## Finding a target volume per atom among crystals of space group R-3m

Which of these 8 crystals of space group R-3m has a volume per atom of 17.28 Å³, to within 0.60 Å³? We find out by calculating candidates one after another with PBE in ABINIT 10.8.3. We already have the mean atomic mass for all candidates, as shown in the table.

| candidate | mean atomic mass (u) |
|---|---|
| KLi6BiO6 | 27.6 |
| AgBiSe2 | 118.7 |
| CsLi6BiO6 | 34.3 |
| CaZrAs2 | 70.3 |
| SiGe | 50.4 |
| RbLi6BiO6 | 30.9 |
| NaLi6BiO6 | 26.4 |
| Cs2Sc2SO3 | 54.5 |

Earlier results for crystals of space group R-3m show that a higher mean atomic mass mostly goes with a larger volume per atom. We use that to guide the choice.

Starting with CaZrAs2, we get a volume per atom of 23.16 Å³.

Too high. Next is SiGe, whose mean atomic mass is lower at 50.4 u, and it gives 21.97 Å³.

The result is above target, so a lower mean atomic mass is called for. RbLi6BiO6 has 30.9 u and comes out at 11.27 Å³.

A linear estimate from the last two points lands at about 41.9 u for mean atomic mass. The closest remaining candidate is CsLi6BiO6 (34.3 u), which gives 11.59 Å³.

No hit this time. With a target of 17.28 Å³ and the rule we searched by, the mean atomic mass we need lies between 34.3 u and 50.4 u, and none of the untried candidates falls inside it. This is after four runs. The closest value on record is SiGe's, 21.97 Å³.